For TaSi3C4 (P3m1), the density is to be brought to 5.67 g/cm³, within 0.01 g/cm³, by choice of strain along [11-20] under uniaxial stress. Each run is a calculation with PET-OMat-S in UPET. The calculations are restricted to the settings -0.8, 0, +0.8 and +1.6 %.

A first calculation at 0 % returns 5.69 g/cm³. The current result is too high. It is known that stretching a crystal usually lowers its density. The search therefore moves to +1.6 %, which yields 5.64 g/cm³. From the last two runs, a straight line puts the target near +0.64 %. Taking the closest setting, +0.8 %, gives 5.67 g/cm³. The deviation from the target 5.67 g/cm³ is within the tolerance. The search ends here.